We search 11 crystals of space group P-6 that contain selenium for a formation energy of -0.9235 eV/atom, within 0.0500 eV/atom, calculating one candidate at a time with PET-OMat-S in UPET. What we know beforehand is the mean atomic mass of every candidate, listed here:

```
candidate,mean atomic mass (u)
CaMgGeSe3,62.32
Y3CuTeSeS3,70.33
KY3TeSeS3,67.62
CaCuGeSe3,68.86
CaCdGeSe3,77.01
CdW6PbSe6,135.46
NaY3TeSeS3,65.83
CaZnGeSe3,69.17
CdW6SiSe6,122.67
Y3AgTeSeS3,75.26
Ba2CuSe3,95.85
```

Since earlier results for crystals of space group P-6 that contain selenium show that a higher mean atomic mass mostly comes with a higher formation energy, we choose the next candidate with this in mind.

We start with CdW6SiSe6 and obtain a formation energy of -0.0333 eV/atom. That is too high, so the next candidate should have a lower mean atomic mass: CaCdGeSe3, with 77.01 u, which gives -0.6502 eV/atom. The result is too high, so we pick CaMgGeSe3, which has a lower mean atomic mass of 62.32 u. Its calculation gives -0.8902 eV/atom. This crystal satisfies the target of -0.9235 eV/atom, which ends the search.